This search determines the number of layers that brings the ionisation energy of SnS2 (CdI2 type) to 6.995 eV, within 0.010 eV. Calculations use PBE+D3 and are performed in CP2K. Runs are available only at the following settings: 1, 2, 3 and 4 layers.

Run 1, at 3 layers: 6.886 eV.

Result too low. To establish the direction, the next run is at 2 layers: 7.000 eV. This is within the tolerance, and the search ends.